Which of these 10 crystals that contain magnesium has a maximum zone-centre phonon frequency without LO shift of 1138 cm⁻¹, give or take 30 cm⁻¹? We work through them one by one with PBEsol runs in Quantum ESPRESSO. Each candidate's mean nearest-neighbour distance is known from previous calculations and listed below.

```
candidate,structure,mean nearest-neighbour distance (Å)
MgZnTe2,R3m,2.6703
Mg2TeSe,R-3m,2.8096
Mg3NF3,Pm-3m,2.1089
MgSO4,I-4,1.5575
MgAg,CsCl type,2.8423
Ca2MgPN,P4/mmm,2.3909
MgZrTlIr,F-43m,2.8574
MgSiAs2,R-3m,2.5983
MgZnS2,P-4m2,2.3588
Cs2MgS2O6,R-3m,1.8737
```

Earlier work on crystals that contain magnesium suggests a rule of thumb: where the mean nearest-neighbour distance is larger, the maximum zone-centre phonon frequency without LO shift is mostly lower. We follow it here.

Starting with MgZnTe2: 266 cm⁻¹.

That falls short. Trying a smaller mean nearest-neighbour distance with MgSO4 (1.5575 Å) gives 1130 cm⁻¹.

Good enough. MgSO4 comes out at 1130 cm⁻¹, so we stop here after two runs.